## The minimum direct gap of crystals that contain bismuth: a targeted screening

The minimum direct gap of 13 crystals that contain bismuth is to be calculated with WC in FLEUR, one candidate at a time, until one meets 2.72 eV within 0.09 eV. The crystal structures used here had been relaxed beforehand with a different method, PBEsol. Each candidate's mean atomic mass, already known, appears in the table below.

| candidate | structure | mean atomic mass (u) |
|---|---|---|
| LuBi2IO4 | P4/mmm | 98.0 |
| Sr2CaBi2 | P-3m1 | 126.7 |
| KSn2BiO6 | P4/mmm | 58.1 |
| KMgBi | P4/nmm | 90.8 |
| BiSbO4 | C2/c | 65.8 |
| Ba2TaBiO6 | R-3 | 76.1 |
| Cu3BiS3 | R-3 | 70.8 |
| Ba2TaBiO6 | C2/m | 76.1 |
| Ba2BiSbO6 | C2/m | 70.1 |
| Al2BiSb | R3m | 96.2 |
| KZr2BiO6 | P4/mmm | 52.7 |
| NaLi2Bi | Heusler | 61.5 |
| LuBi2ClO4 | P4/mmm | 86.5 |

The choice of candidates was guided by earlier results for crystals that contain bismuth, in which a higher mean atomic mass mostly came with a smaller minimum direct gap.

Starting with LuBi2IO4, the calculated minimum direct gap is 1.85 eV.

The result is below the target, so Ba2TaBiO6 (R-3), with a lower mean atomic mass of 76.1 u, is calculated next and gives 2.50 eV.

Following a linear estimate of about 68.7 u for the mean atomic mass, we choose Ba2BiSbO6, the closest remaining candidate at 70.1 u, and obtain 2.68 eV.

Since this result lies within the tolerance, the crystal is the one sought, and no further candidates were needed.